We searched 12 crystals that contain gold for one with a density of 9.3 g/cm³, within 0.4 g/cm³, computing the density of each candidate in turn with PBE in VASP 6.6.1. We already had the mean atomic mass of each candidate, listed here.

```json
[
  {"candidate": "Au3As (Fm-3m)", "mean atomic mass (u)": 166},
  {"candidate": "Cu2Au (antifluorite)", "mean atomic mass (u)": 108},
  {"candidate": "Au2W (Pn-3m)", "mean atomic mass (u)": 193},
  {"candidate": "YAuC2N2 (P-1)", "mean atomic mass (u)": 56},
  {"candidate": "NbAuOs3 (cubic perovskite)", "mean atomic mass (u)": 172},
  {"candidate": "CuAu2Rh5 (P1)", "mean atomic mass (u)": 122},
  {"candidate": "LiAu6 (Fm-3m)", "mean atomic mass (u)": 170},
  {"candidate": "LiAu (CsCl type)", "mean atomic mass (u)": 102},
  {"candidate": "K5Au (P6/mmm)", "mean atomic mass (u)": 65},
  {"candidate": "CuAu2Cl3 (P-3m1)", "mean atomic mass (u)": 94},
  {"candidate": "Zn3AuP (Pm-3m)", "mean atomic mass (u)": 85},
  {"candidate": "Au2I (R-3m)", "mean atomic mass (u)": 174}
]
```

Earlier results for crystals that contain gold show that those with a higher mean atomic mass mostly have a higher density, which guides the choice among these candidates.

A first calculation for YAuC2N2 yields a density of 5.8 g/cm³.

This is too low, so we turned to a crystal with a higher mean atomic mass: CuAu2Cl3, whose mean atomic mass is 94 u, gives 7.9 g/cm³.

The last two results, taken on a straight line, call for a mean atomic mass near 119 u, and the best match remaining, CuAu2Rh5 with 122 u, gives 13.6 g/cm³.

A straight line through the last two results puts the target at a mean atomic mass of about 101 u. Of the remaining candidates, LiAu (102 u) comes nearest, and it gives 11.1 g/cm³.

Taken together, the results so far and the rule guiding the search place the wanted crystal at a mean atomic mass between 94 u and 102 u, but none of the remaining untried candidates falls in that range. The closest result was that of CuAu2Cl3, at 7.9 g/cm³, so the search ends here after four runs without a match.